# Picking one of the crystals that contain gallium by its minimum direct gap

Here is our question. Which of 14 crystals that contain gallium has a minimum direct gap of 4.7 eV, within 0.2 eV? We calculate the minimum direct gap for one candidate at a time, using r2SCAN in GPAW 26.7.0. The structures used here were not relaxed with the same method. They were relaxed beforehand with PBEsol. Each candidate has a known mean atomic mass. The following table lists them.

| candidate | mean atomic mass (u) |
|---|---|
| Ga4SbAsP2 (Pmm2) | 67.2 |
| Ga4InBN6 (P3m1) | 40.7 |
| Al2GaInSb4 (P3m1) | 90.7 |
| Al2GaBiO6 (Pm) | 42.9 |
| Ga4As3P (Pc) | 66.8 |
| ScGaO3 (R32) | 32.5 |
| GaInSbAs (R3m) | 95.3 |
| YScGaInN4 (P2/m) | 46.8 |
| Al2GaInO6 (R3) | 33.5 |
| YGa2InO6 (P-3m1) | 43.9 |
| Ga2InAs2P (P3m1) | 72.5 |
| Ga5InN6 (Cm) | 45.6 |
| GaIn2N3 (P-3m1) | 56.9 |
| GaCd2AgTe4 (I-42m) | 114.1 |

The mean atomic mass is a good guide here. For crystals that contain gallium, earlier results show that a higher mean atomic mass mostly means a smaller minimum direct gap. We choose candidates with this in mind.

We start with Ga5InN6. The calculation gives 1.8 eV.

The target is higher than this. We move to a crystal with a lower mean atomic mass. That is ScGaO3, at 32.5 u. The result is 4.6 eV.

That is a match. The crystal meets the target of 4.7 eV, and the search ends after two runs.